Calculations with PBE in GPAW are used to find out at which biaxial strain in the (001) plane the volume per atom of Al2SbAs (P-4m2) equals 27.242 Å³, within 0.060 Å³. Only the following settings are available for runs: -2, -1, 0, +1 and +2 %.

We begin at 0 % and obtain 26.706 Å³. Because stretching a crystal usually gives it more volume, a result that is too low points toward +1 %. Running at +1 %, we obtain 26.984 Å³.

The linear estimate from the last two runs is about +1.9 %. The nearest setting we can use is +2 %, and it yields 27.252 Å³. We have reached the target of 27.242 Å³ within the tolerance, which ends the search.